Here is the question. At which share of As replaced by Sb does the Young's modulus of AlAs (zinc blende) reach 81.91 GPa, within 1.00 GPa? We answer it with PBEsol calculations in VASP 6.6.1. Nothing between the listed points is computed. The available settings are 0, 25, 50, 75 and 100 %.

We start at 25 %. The result is 91.34 GPa. The value is above the target. We do not yet know the direction, so the next run is at 75 %. That gives 78.46 GPa.

Use the last two points for a linear estimate. That gives about 62 %. The available setting nearest to it is 50 %, with 84.32 GPa. We have bracketed 81.91 GPa between 50 % and 75 %. There is no setting between these two. Neither result is close enough. The best we have is 50 %, at 84.32 GPa. Interpolating linearly, the target would sit at about 60 %.